## Screening crystals that contain silver for a target minimum direct gap

We look among 10 crystals that contain silver for one with a minimum direct gap of 4.1 eV, within 0.1 eV. Each candidate is calculated separately with mTASK in VASP 6.6.1. Before the calculations, all structures were relaxed with a different method, HSE06.

The table lists the mean atomic mass of the candidates, which is known in advance.

\begin{tabular}{lr}
\hline
candidate & mean atomic mass (u) \\
\hline
AlAgHg2S4 (I-42m) & 83 \\
AlAgSe2 (I-42d) & 73 \\
TaAgO3 (cubic perovskite) & 67 \\
ScAgO2 (R-3m) & 46 \\
AgInTe2 (I-42d) & 119 \\
Ga2CuAgSe4 (I-4) & 78 \\
Ag2SO3 (P2\_1/c) & 49 \\
CdCuAgSiTe4 (I-4) & 103 \\
Ag2SiTe3 (Cmc2\_1) & 104 \\
Ag2GeS3 (Cmc2\_1) & 64 \\
\hline
\end{tabular}

For crystals that contain silver, earlier results suggest a simple rule: a higher mean atomic mass usually means a smaller minimum direct gap. We let this rule steer the search.

Starting with AlAgSe2, we find a minimum direct gap of 3.0 eV.

The result is below target, so Ag2SO3, with a lower mean atomic mass of 49 u, is next. It gives 3.4 eV.

As the value falls short of the target, the next candidate is chosen with a lower mean atomic mass. This is ScAgO2 (46 u), which yields 4.1 eV.

So this is the crystal we were looking for.